The question was which biaxial strain in the (0001) plane brings the volume per atom of Zr2CN (R-3m) to 12.09 Å³, give or take 0.02 Å³. I answered it with PBEsol runs in GPAW 26.7.0. The calculations can only be done at -1, -0.5, 0, +0.5 and +1 %, so those are the values to pick from.

At 0 %, the result was 12.23 Å³.

We are too high at this point. It is known that stretching a crystal usually gives it more volume. That points to -0.5 %, which gives 12.15 Å³.

From the last two runs, a linear estimate gives roughly -0.88 %. So I ran -1 %, the nearest setting. That gave 12.06 Å³.

Between -1 % and -0.5 % there is no other setting. The target of 12.09 Å³ is between their results, yet neither is within the tolerance. So I stop here. The closest is -1 %, at 12.06 Å³. Interpolating gives about -0.83 %.